At which share of Te replaced by Se does In2TeS4 (I4/m) attain a volume per atom of 26.5 Å³ (tolerance 0.1 Å³)? This is addressed with HSE06 calculations performed in VASP 6.6.1. Calculations are available only at the following settings: 0, 33.3, 66.7 and 100 %.

The first setting, 100 %, yields 25.2 Å³.

An extreme setting was tried first. Its result was too low, which leaves only the settings on one side of it. Of these, 66.7 % is run next and gives 25.9 Å³.

The linear estimate is 38 %. The nearest setting, 33.3 %, is calculated next and gives 26.5 Å³.

This agrees with the target within the tolerance. The search ends after three runs.